**Control of the pressure to set the lattice parameter c of MnGa2SiO6 (P-6m2)**

The target is a lattice parameter c of 12.06 Å ± 0.03 Å for MnGa2SiO6 (P-6m2). The pressure is varied and each setting is evaluated with PET-OMat-S in UPET 0.3.1. Calculations are available only at the following settings: 0, 3, 6 and 9 GPa.

The first run, at 0 GPa, gives 12.45 Å. The current value is too high. Since pressure usually shortens the lattice parameters, the next run uses 3 GPa and gives 12.25 Å. A linear fit to the two most recent results places the target near 5.9 GPa. At 6 GPa, the nearest setting available, the result is 12.08 Å. With this result inside the tolerance, the search concludes after three runs.